**Search among crystals that contain aluminium by Young's modulus**

Calculations with r2SCAN in VASP are made, candidate by candidate, to find which of 11 crystals that contain aluminium reaches a Young's modulus of 170.69 GPa within 8.00 GPa.

Earlier calculations give the formation energy of every candidate, as listed in the following table.

```json
[
  {"candidate": "Sc2Al4FeGe2 (I4/mmm)", "formation energy (eV/atom)": -0.54},
  {"candidate": "LaScAl4 (F-43m)", "formation energy (eV/atom)": -0.48},
  {"candidate": "AlPd (CsCl type)", "formation energy (eV/atom)": -0.90},
  {"candidate": "Al3GaSb4 (P-43m)", "formation energy (eV/atom)": -0.25},
  {"candidate": "AlIn2P3 (P3m1)", "formation energy (eV/atom)": -0.47},
  {"candidate": "ScAlN2 (P4/mmm)", "formation energy (eV/atom)": -1.65},
  {"candidate": "AlGa5As6 (P3m1)", "formation energy (eV/atom)": -0.49},
  {"candidate": "AlGa3O6 (R3)", "formation energy (eV/atom)": -2.41},
  {"candidate": "Al2PN (P3m1)", "formation energy (eV/atom)": -0.84},
  {"candidate": "Ba2AlOsO6 (Fm-3m)", "formation energy (eV/atom)": -2.56},
  {"candidate": "Al2SbAs (R3m)", "formation energy (eV/atom)": -0.40}
]
```

A trend is known from earlier results for crystals that contain aluminium: a higher formation energy mostly goes with a lower Young's modulus. It is applied here to guide the choice. A value of 304.04 GPa is calculated for the first candidate, AlGa3O6. A higher formation energy is sought because the last value is too high. The candidate ScAlN2 (-1.65 eV/atom) is taken and gives 436.20 GPa. Contrary to the rule of thumb, the value for ScAlN2 lies further from the target. The formation energy is therefore not the only factor, and the search goes on. With the result too high, Al2SbAs is calculated next, as its formation energy of -0.40 eV/atom is higher. The value obtained is 93.84 GPa. The last two results, joined by a straight line, point to a formation energy of about -0.68 eV/atom. The candidate Sc2Al4FeGe2, with -0.54 eV/atom, lies closest and gives 154.37 GPa. With the result too low, Al2PN is calculated next, as its formation energy of -0.84 eV/atom is lower. The value obtained is 173.04 GPa. This result is close enough to 170.69 GPa, and the crystal is taken as the one sought. In total, five runs were made.